The search covers 10 crystals that contain molybdenum, with the goal of a bulk modulus of 131 GPa to within 6 GPa. Candidates are calculated one by one with PET-MAD-S 1.6 as implemented in UPET.

Earlier calculations give the formation energy of each candidate, as listed in the following table.

| candidate | structure | formation energy (eV/atom) |
|---|---|---|
| NbMo3N4 | C2/m | −0.681 |
| NbMoCN | P6_3mc | −0.571 |
| ZrHfMo2N4 | P2/m | −1.070 |
| NbMoN2 | Imm2 | −0.901 |
| Mo4Ge3Sn | R3m | 0.357 |
| W2MoSiC2 | Amm2 | −0.051 |
| W2MoSi3Ge3 | I4mm | −0.137 |
| TaRe2Mo | P2/m | −0.100 |
| In2MoB2 | Imm2 | 0.394 |
| Ta2Mo2Si7Ge | P4mm | −0.378 |

Among crystals that contain molybdenum, a higher formation energy has mostly gone with a lower bulk modulus in earlier results, and the search makes use of this.

The search begins with NbMoCN, and the calculation gives 272 GPa. This is too high, so the next candidate should have a higher formation energy: In2MoB2, with 0.394 eV/atom. It gives 104 GPa. A linear estimate from the last two results suggests a formation energy of roughly 0.239 eV/atom. The closest remaining candidate is Mo4Ge3Sn (0.357 eV/atom), which yields 127 GPa. That result is within the tolerance, so this is the crystal that was sought.